Maximum atomic spin moment of CoIr2Ru (C2/m) as a function of biaxial strain in the (001) plane

The question addressed is at which biaxial strain in the (001) plane the maximum atomic spin moment of CoIr2Ru (C2/m) comes to 1.213 μB, within 0.010 μB. It is answered with WC calculations in FLEUR. The crystal structures had been relaxed beforehand with PBE. The available settings are limited to -1.6, -0.8, 0, +0.8 and +1.6 %.

The initial calculation is performed at 0 % and yields 1.160 μB. The value lies below the target. To establish the direction, a further run is made at −0.8 %, which gives 1.092 μB. By linear estimate, the target should be reached at about +0.62 %. The next run is therefore made at +0.8 %, which gives 1.219 μB. The target of 1.213 μB is met at +0.8 %, with 1.219 μB, after three runs.